**Search over share of Pt replaced by Pd for a target linear thermal expansion coefficient at 300 K of PtAs2 (Pa-3)**

The aim is a linear thermal expansion coefficient at 300 K of 8.4 ×10⁻⁶/K for PtAs2 (Pa-3), within 0.1 ×10⁻⁶/K, and the share of Pt replaced by Pd needed for it is determined by calculation (PBEsol, VASP). Runs are possible at 0, 25, 50, 75 and 100 % and at no other settings.

A first run was made at 0 %, giving 6.7 ×10⁻⁶/K. Since the first run, at an extreme setting, gave a value that was too low, the settings on one side only are left. The next run is made with 25 %, giving 7.3 ×10⁻⁶/K. A linear estimate from the last two runs places the target near 71 %. The closest available setting is 75 %, where 8.4 ×10⁻⁶/K was obtained. This agrees with the target of 8.4 ×10⁻⁶/K within the tolerance. The search is therefore completed, after three runs.